For Sn5Se4S (R-3m), the aim is an in-plane stress of 0.47 GPa, within 0.09 GPa. The question is what biaxial strain in the (0001) plane gets there, and LDA calculations in CP2K answer it. Not every setting is open to calculation. Runs can be carried out at -1, -0.5, +0.5 and +1 % only.

To begin with, a calculation at +1 % yields 0.85 GPa.
The result so far is too high, and physics points the way: more stretching needs more tensile stress. Moving accordingly to +0.5 % gives 0.42 GPa.
With that, the target of 0.47 GPa is met within the tolerance after two runs.